At what pressure does the density of PbTiO3 (cubic perovskite) come to 8.8 g/cm³, within 0.1 g/cm³? I answered this with PBEsol calculations in ABINIT. The calculations were limited to the settings 0, 2.5, 5 and 10 GPa. Any answer therefore refers to one of these values rather than to a point in between.

The first run, at 0 GPa, gives 8.4 g/cm³.

It is known that pressure raises the density. As the result up to this point was too low, this pointed towards 2.5 GPa, which gave 8.5 g/cm³.

The last two runs, joined by a straight line, point to about 10.0 GPa. At 10 GPa, the closest setting to that, the value is 8.8 g/cm³.

As this falls within the tolerance, no further runs were needed.

For reference, every run is summarised in the following table in the order it was performed.

```
pressure (GPa)  density (g/cm³)
0                           8.4
2.5                         8.5
10                          8.8
```